Aim: find the biaxial strain in the (0001) plane at which GaCuO2 (R-3m) has a band gap of 2.00 eV, within 0.01 eV. Method: GLLB-SC, run in GPAW. The structures had been relaxed beforehand with PBEsol. Calculations are limited to -1, 0, +1 and +2 %.

The first run, at +1 %, gives 2.06 eV. Too high. The direction is not yet known, so a second run is made at -1 %. It gives 2.12 eV. This went the wrong way, so +2 % is tried instead. It gives 2.01 eV. This is close enough, and the search ends.